SnSiO4 (Cmmm): search over biaxial strain in the (001) plane for a target mean nearest-neighbour distance

Using PBEsol in VASP, I vary the biaxial strain in the (001) plane until the mean nearest-neighbour distance of SnSiO4 (Cmmm) is 1.8457 Å to within 0.0010 Å. Runs are possible at 0, +0.8, +1.6 and +2.4 % and at no other setting.

The first run, at +2.4 %, gives 1.8610 Å. The current value is too high, and stretching a crystal usually moves its atoms apart. That points me to +0.8 %, which came out at 1.8462 Å. Close enough to 1.8457 Å. Search done.